The question is at which biaxial strain in the (001) plane the minimum direct gap of ZrHf2SiO8 (I-4m2) reaches 4.670 eV, within 0.007 eV. We answer it with r2SCAN calculations in VASP. For this question, the choice is limited to -1.5, -0.75, 0, +0.75 and +1.5 %, since those are the only settings at which runs are possible.

We start at 0 %. This gives 4.776 eV. The value is above the target. With only one point we cannot tell the direction, so we try +0.75 %, which gives 4.795 eV. The last change took us further from the target. Running instead at -0.75 %, on the opposite side, gives 4.728 eV. Fitting a straight line to the last two runs gives about -2.05 %. The nearest available setting, -1.5 %, yields 4.667 eV. That meets the target within the tolerance, which ends the search after four runs.